Task: find the biaxial strain in the (001) plane that gave ZrTiO4 (Cmmm) a mean nearest-neighbour distance of 2.0005 Å, to within 0.0020 Å. The calculations were done with PET-MAD-S 1.6 in UPET. Calculations were limited to the settings 0, +1.2, +2.4 and +3.6 %.

A first run was made at 0 %. It gave 1.9886 Å. At this stage the value was too low. It is known that stretching a crystal usually moves its atoms apart. The search therefore continued with +1.2 %, and the result was 2.0010 Å. This was within the tolerance of the target, and the search ended after two runs.